Target: a lattice parameter a of 5.59 Å for Rb2AgPO4 (P2_1/m), within 0.01 Å. Calculations with PET-MAD-S 1.6 in UPET search over pressure. The search is limited to runs at 0, 3, 6 and 9 GPa.

The search starts at 0 GPa and gets 5.80 Å. Because pressure usually shortens the lattice parameters, a value that is too high points to 3 GPa. That setting gives 5.68 Å. The last two runs, joined by a straight line, point to about 5.2 GPa. 6 GPa is the closest available and gives 5.59 Å. This is within tolerance of the target, 5.59 Å, and the search ends after three runs.